The goal is a shear modulus of 72 GPa for ScIn3O6 (R3), within 1 GPa. We vary the share of In replaced by Ga and calculate with SevenNet-0 in SevenNet 0.13.0. Calculations are available only at 0, 33.3, 66.7 and 100 %.

The first run, at 0 %, gives 56 GPa. The search began at an end of the available settings. That result falls short of the target. The next candidate is 33.3 %, on the only side left. It yields 59 GPa.

The change was in the right direction but too small. We go further, to 66.7 %, and obtain 63 GPa. The direction is right. The step was not large enough, so we continue to 100 %. It gives 72 GPa. It matches the target of 72 GPa within the tolerance. No further runs are needed.